The mean nearest-neighbour distance of Bi (R-3m) should reach 3.097 Å, within 0.002 Å. The pressure needed for this is found by PW91 calculations in SIESTA 5.4.2. Calculations are available only at 0, 1.5, 3, 4.5 and 6 GPa.

A first run at 0 GPa gives 3.119 Å. The value so far is too high. Since pressure usually brings the atoms closer together, the next setting is 1.5 GPa, which gives 3.108 Å. Fitting a straight line to the last two runs puts the target near 3.0 GPa. At 3 GPa, the nearest available setting, the result is 3.096 Å. The result meets the target of 3.097 Å within tolerance, so the search stops here, after three runs.

The runs, listed in the order in which they were made:

| pressure (GPa) | mean nearest-neighbour distance (Å) |
|---|---|
| 0 | 3.119 |
| 1.5 | 3.108 |
| 3 | 3.096 |